Here the task was to find, among 9 films with (010) faces that contain phosphorus, a crystal with an electron affinity of 4.62 eV (tolerance 0.04 eV). We worked through them one by one with PBEsol calculations in VASP. Here is the band gap for each candidate, as known from earlier calculations.

```
candidate           crystal structure    film  band gap (eV)
OsP2(010)                        Pnnm  14.7 Å           0.46
AlIn2As2P(010)                   Imm2   6.2 Å           0.45
AlGaIn3P5(010)                   Imm2   4.0 Å           1.59
Al2B2PN3(010)                      Cm   5.4 Å           1.84
Al3GaIn2As3P3(010)                 Cm  12.1 Å           1.06
GaIn2As2P(010)                     Cm   6.2 Å           0.38
Ga3SbAsP(010)                      Cm   8.1 Å           0.85
Al2InAs2P(010)                     Cm   4.1 Å           1.84
Ga3AsP2(010)                     Imm2  17.5 Å           0.79
```

Earlier work on films with (010) faces that contain phosphorus had shown that a larger band gap mostly meant a smaller electron affinity, so we chose accordingly.

We picked Ga3SbAsP(010) to start with, and it came out at 4.08 eV. It was too low, so we went for a crystal with a smaller band gap. That was GaIn2As2P(010), at 0.38 eV, and it came out at 4.67 eV. A straight line through the last two results put the target at a band gap of about 0.42 eV. Of the crystals left, AlIn2As2P(010) came nearest, with 0.45 eV, and it gave 4.61 eV. So this was the crystal we had been looking for.